This section determines the pressure at which CaSnB2O6 (R-3) has a volume per atom of 10.77 Å³, within 0.05 Å³, using optB88-vdW in CP2K. Only the following settings are available for the runs: 0, 3, 6 and 12 GPa.

The first run, at 0 GPa, gives 11.29 Å³. Because pressure lowers the volume per atom, a value that is too high calls for a move toward 3 GPa. The run there gives 11.01 Å³. A straight line through the last two runs reaches the target at about 5.6 GPa. The nearest available setting is 6 GPa, which gives 10.77 Å³. That is close enough to 10.77 Å³, so the search stops after three runs.